**Screening crystals that contain boron for a given effective hole mass**

Which of 14 crystals that contain boron has an effective hole mass of 0.33 mₑ, within 0.03 mₑ? We answer this by calculating the effective hole mass of one candidate after another with GLLB-SC in GPAW 26.7.0. The crystal structures had been relaxed with PBE before these calculations. Earlier calculations provide the minimum direct gap of each candidate, listed as follows.

```
candidate   structure  minimum direct gap (eV)
B6Sb             R-3m                      3.2
ScAl4BN6         P3m1                      5.0
Ga2B3As2N3         Cm                      1.2
AlB2P3           P3m1                      2.0
ScGa2BN4           Pm                      3.6
Al4InBN6         P3m1                      2.4
GaBP2            P3m1                      1.4
BN           wurtzite                     10.8
ScBN2          Pna2_1                      3.6
Ba2MgB6O12        R-3                      9.3
B6As             R-3m                      3.7
YAl4BN6          P3m1                      4.3
B6PN5              Cm                      2.8
AlGaBN3          P3m1                      4.9
```

The choice of candidates follows a trend from earlier results for crystals that contain boron: a larger minimum direct gap mostly comes with a larger effective hole mass.

1. We start with BN, which gives 0.72 mₑ.
2. This is above the target, so a crystal with a smaller minimum direct gap is next: ScAl4BN6, with 5.0 eV. It gives 0.97 mₑ.
3. The result for ScAl4BN6 moved away from the target, against the rule of thumb, so the minimum direct gap is not the only factor. The search continues. Being above the target, the result calls for a smaller minimum direct gap. The next candidate, B6PN5 at 2.8 eV, gives 0.35 mₑ.

With a result matching 0.33 mₑ, this crystal is the one sought, identified after three runs.